There are 10 crystals of space group Imm2 to choose from. The aim is a minimum optical phonon frequency of 45.3 cm⁻¹, within 5.0 cm⁻¹. Candidates are calculated one after the other with PET-OMAD-S in UPET 0.3.1. The bulk modulus of every candidate is known from earlier calculations. It is shown below.

```
candidate,bulk modulus (GPa)
Ti2VMoN2,198.12
In5Sb3As2,46.44
TaNbSb2,140.16
Si4GeSn,72.76
Ti2RuMoN2,238.87
Al2InSb2As,51.25
NbW2Mo,249.53
La2AlPtGe2,80.33
Al3SbAs2,60.62
TaNbC2,263.77
```

Within crystals of space group Imm2, crystals with a higher bulk modulus mostly show a higher minimum optical phonon frequency. This comes from earlier results. It guides which candidate we try.

The search begins with TaNbC2, which gives 160.0 cm⁻¹. The value lies above the target. So the next candidate should have a lower bulk modulus. We take Si4GeSn, whose bulk modulus is 72.76 GPa. The result is 70.3 cm⁻¹. The result is too high. The search moves to a lower bulk modulus. The next candidate is In5Sb3As2, at 46.44 GPa. It yields 38.6 cm⁻¹. By a straight line through the last two results, the target lies near a bulk modulus of 52.00 GPa. We take Al2InSb2As, whose bulk modulus of 51.25 GPa is closest among those left. It gives 51.1 cm⁻¹. This search did not find a suitable crystal. For the target of 45.3 cm⁻¹, the wanted bulk modulus should lie between 46.44 GPa and 51.25 GPa. This range follows from the results so far and from the rule used in the search. No candidate still to be tried falls in it. The closest result in four runs was 51.1 cm⁻¹, found for Al2InSb2As.